Selecting from crystals that contain zinc by formation energy

Which of 12 crystals that contain zinc has a formation energy of −0.163 eV/atom within 0.040 eV/atom? The formation energy is calculated with PBEsol+D3(BJ) in SIESTA, one candidate at a time.

For all candidates, the mean atomic mass is known beforehand and listed below.

```
candidate   structure  mean atomic mass (u)
Zn2AsBr           R3m                 71.40
ZnCdCl4          C2/m                 53.27
Zn2HgSeS2          Cm                 79.07
ZnCdTe2          P3m1                108.25
Zn2HgTe2Se      I-4m2                110.92
ZnAlAsSe          R3m                 61.56
ZnSnO3            R-3                 46.42
ZnCdAsI          P3m1                 94.90
Zn6P3BrCl2       P31m                 53.00
Mg3Zn3Te5S       P3m1                 78.26
Zn5SeS4         I-4m2                 53.41
Cu2ZnSnSe4        I-4                 78.38
```

Previous results for crystals that contain zinc link a higher mean atomic mass mostly to a higher formation energy, and the choice is based on this.

1. For the first candidate, ZnAlAsSe, the formation energy is −0.448 eV/atom.
2. The value falls short of the target, so Zn2AsBr, with a higher mean atomic mass of 71.40 u, comes next and gives −0.232 eV/atom.
3. A linear estimate from the last two results places the target at a mean atomic mass of about 74.54 u. The closest remaining candidate is Mg3Zn3Te5S, at 78.26 u, which gives −0.554 eV/atom.
4. Contrary to the rule of thumb, the result moved away from the target with Mg3Zn3Te5S. Factors other than the mean atomic mass play a role, and we go on. Since the result is too low, we turn to a higher mean atomic mass and take ZnCdAsI (94.90 u). It gives −0.232 eV/atom.
5. A higher mean atomic mass should raise the result, so ZnCdTe2 (108.25 u) is calculated next, giving −0.166 eV/atom.

This is the crystal sought, and the search ends.